There are 12 crystals that contain aluminium to choose from. The target is a minimum direct gap of 3.274 eV, with a tolerance of 0.100 eV. The candidates are calculated one after another with LDA in GPAW. These calculations start from structures that had already been relaxed with r2SCAN.

For all candidates, the mean atomic mass is already available. The following table lists it.

```
candidate  structure  mean atomic mass (u)
MgHfAl2O6     P4/mmm                    35
SrAlSnH         P3m1                    59
AlGa7N8           Cm                    39
Al2TeS2       I4_1md                    49
Zn3Al2S6          R3                    40
Al5GaAs5P         Cm                    51
LaLuAl2O6     P2_1/c                    46
Al2PbB2O7        R32                    33
LuAlO3          R-3c                    50
LaLuAl2O6      I-42m                    46
AlGaInAs3       Imm2                    73
AlGa3SbP3       Pmm2                    56
```

Among crystals that contain aluminium, a higher mean atomic mass mostly goes with a smaller minimum direct gap. This is known from earlier results. It helps us choose the next candidate. First, Al2PbB2O7 is calculated. The result is 4.476 eV. This result is too high. So the next candidate should have a higher mean atomic mass. I chose LaLuAl2O6 (I-42m), with a mean atomic mass of 46 u. It gives 3.730 eV. A linear estimate from the last two results gives a mean atomic mass of about 54 u. The closest remaining candidate is AlGa3SbP3, at 56 u. Its result is 0.652 eV. The value lies below the target. A crystal with a lower mean atomic mass is therefore next. This is LuAlO3, at 50 u. The result is 3.308 eV. The target of 3.274 eV is met within the tolerance. The search over crystals took four runs.